For Li2Se (antifluorite), the question is which pressure gives a volume per atom of 15.795 Å³ within 0.100 Å³. Each run is a PW91 calculation in VASP 6.6.1. Calculations are available only at 0, 1.5, 3 and 6 GPa.

A first calculation at 0 GPa yields 18.144 Å³.

The current result is too high, and pressure lowers the volume per atom. The search therefore moves to 3 GPa. This gives 16.807 Å³.

By linear estimate from the last two runs, the target lies near 5.3 GPa. The run at 6 GPa, the closest setting available, gives 15.834 Å³.

The result meets the target of 15.795 Å³ within the tolerance. The search is complete.

The table that follows lists each run described above, in order.

```
pressure (GPa)  volume per atom (Å³)
0                             18.144
3                             16.807
6                             15.834
```